Among 9 crystals of four elements, I searched for one with a bulk modulus within 4.0 GPa of 71.6 GPa, calculating the candidates one at a time with PET-OMAD-S in UPET 0.3.1. Earlier calculations give the volume per atom of all candidates, as listed below.

```
candidate           volume per atom (Å³)
CaZrPd2Pb (Cmmm)                    20.6
Si4Ge5Sn2C (Cm)                     21.1
Cs4SnTe3S (R3m)                     45.5
Ca2CdSnS4 (P4/mmm)                  22.0
Ga6Sb2AsP3 (P3m1)                   23.1
Zr2HfAlN (Cmcm)                     16.9
Ti2NbMoN2 (Imm2)                    12.4
SrMg2ZnIn (I4mm)                    25.3
MgZn2CdTe4 (Pm)                     30.8
```

For crystals of four elements, earlier results indicate that a larger volume per atom mostly goes with a smaller value of bulk modulus, and I chose the candidates with this in mind.

A first run for CaZrPd2Pb gives 84.5 GPa.

Too high, so I looked for a larger volume per atom and took Ga6Sb2AsP3 (23.1 Å³). The result is 63.8 GPa.

A straight line through the last two results puts the target at a volume per atom of about 22.2 Å³. Of the remaining candidates, Ca2CdSnS4 comes nearest, at 22.0 Å³. It gives 62.6 GPa.

The rule of thumb failed for Ca2CdSnS4, whose result moved away from the target. The volume per atom is not the only factor, so I went on with the search. Since the result is too low, the next candidate has a smaller volume per atom. I chose Si4Ge5Sn2C (21.1 Å³), which gives 73.3 GPa.

I therefore take this crystal as the answer to the search, after four runs in total.